# Matching a target density within crystals of two elements

This search covers 13 crystals of two elements. It looks for a density of 6.19 g/cm³, within 0.30 g/cm³. Each run is an HSE06 calculation in VASP 6.6.1 for a single candidate. Known mean atomic masses of the candidates:

```
candidate           mean atomic mass (u)
GeTe2 (P4_12_12)                  109.28
GeC (P6_3mc)                       42.32
Cu3P (ReO3 type)                   55.40
Zn3Sn (Cu3Au type)                 78.71
ZnTe (P6_422)                      96.49
AgRu (CsCl type)                  104.47
BP (wurtzite)                      20.89
AlIr (CsCl type)                  109.60
PbO (rock salt)                   111.60
SiC (P-3m1)                        20.05
CdS (P4_2/mnm)                     72.23
LiN3 (C2/m)                        12.24
MnS (wurtzite)                     43.50
```

The choice of candidates relies on earlier results for crystals of two elements. There, the density mostly rises with the mean atomic mass. Those with a higher mean atomic mass mostly have a higher density. The first candidate is AgRu. Its density comes out as 11.43 g/cm³. Since the value is too high, Cu3P follows. Its mean atomic mass of 55.40 u is lower. The calculation gives 4.32 g/cm³. A linear estimate from the last two results gives a mean atomic mass of about 68.31 u. The closest remaining candidate is CdS, with 72.23 u. Its result is 4.47 g/cm³. The result falls short. The search moves to a higher mean atomic mass. The candidate is ZnTe, at 96.49 u. The result is 6.15 g/cm³. The tolerance is met. This crystal is the result of the search.